**Finding the right biaxial strain in the (001) plane for a chosen density in BeGa2O4 (P2_1/m)**

The goal is a density of 4.314 g/cm³ for BeGa2O4 (P2_1/m), give or take 0.009 g/cm³. The question is what biaxial strain in the (001) plane gets there. We use PET-OMat-S+D3(BJ) calculations in UPET 0.3.1 to find out. Runs were possible at a fixed set of settings only. These were 0, +1.2, +2.4 and +3.6 %.

The search begins at 0 %, with a result of 4.394 g/cm³. It is known that stretching a crystal usually lowers its density. With the value too high, the search turns to +2.4 %. The result there is 4.297 g/cm³. The runs at 0 % and +2.4 % bracket the target. The next run is at +1.2 %, between them. The result is 4.343 g/cm³. The best the search can offer is +2.4 %, with 4.297 g/cm³. It is not within the tolerance. The target of 4.314 g/cm³ lies between the results for the neighbouring settings +1.2 % and +2.4 %. On a straight line between those results, it would be reached at about +2.0 %.